Searching crystals that contain indium for a target formation energy

Among 14 crystals that contain indium, we look for a formation energy of -0.968 eV/atom within 0.100 eV/atom, computing each candidate with MACE-MPA-0 in MACE 0.3.16.

We take the volume per atom of each candidate from earlier calculations and collect it in the table below.

```
candidate             volume per atom (Å³)
Al5InAs2P4 (Cm)                     22.388
Ti12Al3InN4 (Im-3m)                 14.267
LaInRh2Sn (I4mm)                    22.921
Sc3Ga2InN6 (Cm)                     11.077
In2S3 (Ia-3)                        23.471
Sc3InN (Pm-3m)                      17.930
InAuSn (Amm2)                       25.540
MgZnAl3InO8 (Cm)                    10.765
Mg5Ga2In (C222)                     21.548
KLaTaInO6 (P4mm)                    14.083
ZnIn2PbO6 (P-6m2)                   13.722
ZnAlInO4 (R3m)                      11.635
ZnIn2Se4 (I-4)                      28.551
Mg12In2CdAg (I4/mmm)                21.945
```

For crystals that contain indium, earlier results link a larger volume per atom with a higher formation energy in most cases. The next choice relies on this.

We begin with ZnIn2Se4 and find -0.611 eV/atom.

The result lies above the target. We move to a smaller volume per atom and choose InAuSn (25.540 Å³), which yields -0.199 eV/atom.

Against the rule of thumb, InAuSn takes us further from the target, so the volume per atom alone does not decide. The search goes on. Since the result is too high, we go to a smaller volume per atom: Mg5Ga2In, at 21.548 Å³, gives -0.073 eV/atom.

For Mg5Ga2In the value moves the wrong way. The volume per atom guides the search only in part, and we continue. To lower the result, we pick Ti12Al3InN4, whose volume per atom is smaller at 14.267 Å³. The calculation gives -1.000 eV/atom.

This crystal is the one the search looks for, and the search ends after four runs.